**Finding the share of Se replaced by Te that gives Rb2Se (antifluorite) a chosen mean nearest-neighbour distance**

The question: at which share of Se replaced by Te does the mean nearest-neighbour distance of Rb2Se (antifluorite) reach 3.456 Å, within 0.005 Å? Calculations with PET-OMAD-S in UPET answer it. Runs are available only at 0, 33.3, 66.7 and 100 %.

The starting point is 66.7 %. There the value is 3.512 Å.

We are above the target. To learn the direction, a second run is needed. At 33.3 % it gives 3.470 Å.

The value moved toward the target but did not reach it. We continue to 0 %, which gives 3.443 Å.

The target of 3.456 Å is bracketed by 0 % and 33.3 %. There is no setting between these two. Neither result is within the tolerance. We report 0 % as closest, with 3.443 Å. A straight line between the two results hits the target at roughly 16 %.